The task is to locate the biaxial strain in the (0001) plane for which the in-plane stress of SiGe3 (P3m1) equals −1.5 GPa, with a tolerance of 0.3 GPa. All runs use MACE-MPA-0 in MACE. Runs can be carried out at -1.5, -0.75, +0.75 and +1.5 %, and at no other settings.

The search begins at −1.5 %, where the result is −2.8 GPa.
It is known that more stretching needs more tensile stress. With the current value too low, the search therefore continues at +0.75 %, where the result is 1.2 GPa.
According to a linear estimate from the last two runs, the target lies at about −0.77 %. A run at the nearest available setting, −0.75 %, gives −1.3 GPa.
The result is close enough to the target value of −1.5 GPa, so the search ends after three runs.